### Matching a wanted density within a set of crystals of two elements

Which of 15 crystals of two elements has a density of 16.392 g/cm³, within 0.500 g/cm³? We calculate the density one candidate at a time with PET-OMAD-S in UPET. Here are the candidates with their known mean atomic masses:

```
candidate	structure	mean atomic mass (u)
Ta3Rh	Cu3Au type	161.44
TiPd3	Cu3Au type	91.78
Al2W	Cmmm	79.27
Ru2N	R-3m	72.05
Ti2O3	R-3c	28.75
RuSn2	rutile	112.83
RuSi	rock salt	64.58
Pt3Sn7	Im-3m	141.62
SrMg2	cubic Laves	45.41
LiAl	Fd-3m	16.96
Pt5Se4	P2_1/c	143.48
AlPb	R-3m	117.09
SiO2	rutile	20.03
CdIr4	R-3m	176.26
BaGa5	P6/mmm	80.99
```

For crystals of two elements, earlier results show that the density is mostly higher where the mean atomic mass is higher. We let this guide the search. Candidate one: RuSi. Result: 7.674 g/cm³. That's too low, so next is a crystal with a higher mean atomic mass: Ta3Rh, at 161.44 u. It gives 16.045 g/cm³. This crystal meets the target, and the search ends after two runs.